The following question is considered: at which biaxial strain in the (001) plane is a density of 7.39 g/cm³ obtained for TiMo (Cmmm), within 0.01 g/cm³? It is answered by calculations with PBE in Quantum ESPRESSO 7.5. The settings open to calculation are restricted to -1.5, -0.75, 0, +0.75 and +1.5 %.

The starting point is 0 %, for which 7.49 g/cm³ is found. The value obtained so far is too high. Since stretching a crystal usually lowers its density, the next run is made at +1.5 %, which gives 7.39 g/cm³. This is within the tolerance, and the search ends.